The question: which of 11 films that contain indium has an ionisation energy of 5.7 eV, within 0.1 eV? The ionisation energy is calculated with HSE03 in VASP, one candidate at a time. Before these calculations, all structures had been relaxed with r2SCAN. Earlier calculations give the band gap of each candidate. The table lists these values.

| candidate | crystal structure | film | band gap (eV) |
|---|---|---|---|
| InSb(110) | zinc blende | 9.2 Å | 1.190 |
| Ga2InAs3(010) | Imm2 | 18.7 Å | 1.133 |
| Al2In3As5(11-20) | R3m | 4.2 Å | 2.209 |
| InAs(001) | Pa-3 | 11.3 Å | 0.722 |
| Sc5InN6(100) | C2/m | 9.6 Å | 1.380 |
| NbInO4(001) | P2/c | 10.3 Å | 3.880 |
| GaIn2SbAs2(100) | Imm2 | 4.3 Å | 1.914 |
| Al2InSb3(010) | Imm2 | 20.0 Å | 1.016 |
| Sc3InN4(100) | I4/mmm | 9.0 Å | 2.152 |
| AlGaIn3P5(11-20) | R3m | 4.0 Å | 2.470 |
| CuInS2(110) | I-42d | 9.7 Å | 1.496 |

We know something from earlier results. In films that contain indium, the ionisation energy is mostly higher when the band gap is larger. The search uses this. The first candidate is Al2InSb3(010). Its ionisation energy comes out as 5.0 eV. We are below the target. We pick a crystal with a larger band gap. That is CuInS2(110), with 1.496 eV, and it gives 5.7 eV. This crystal is the one sought. The search took two runs.